The aim is to find, among 8 films with (111) faces that contain cadmium, one whose work function is 2.98 eV to within 0.04 eV. Each candidate is calculated in turn with PBEsol, using SIESTA.

For each candidate, the mean nearest-neighbour distance from earlier calculations is as follows.

| candidate | crystal structure | film | mean nearest-neighbour distance (Å) |
|---|---|---|---|
| CaCd3(111) | – | 13 Å, Ca at the surface | 3.13 |
| Cd(111) | – | 13 Å, Cd at the surface | 3.08 |
| Ca3Cd15Bi2(111) | – | 13 Å, Bi at the surface | 3.09 |
| LiCd(111) | Fd-3m | 15.3 Å | 2.81 |
| Ca3La2Cd15(111) | – | 13 Å, La at the surface | 3.11 |
| Ca3Y2Cd15(111) | – | 13 Å, Y at the surface | 3.12 |
| Cd3Sn2(111) | – | 13 Å, Sn at the surface | 3.07 |
| Cd3Ge2(111) | – | 13 Å, Ge at the surface | 2.98 |

Among films with (111) faces that contain cadmium, a larger mean nearest-neighbour distance has mostly gone with a smaller work function in earlier results. We use that to guide the choice.

Our first calculation is for Ca3Y2Cd15(111) and gives 3.20 eV. Being too high, this points towards a larger mean nearest-neighbour distance. The candidate CaCd3(111), with a mean nearest-neighbour distance of 3.13 Å, gives 2.96 eV. This is the crystal we were looking for, so the search stops here.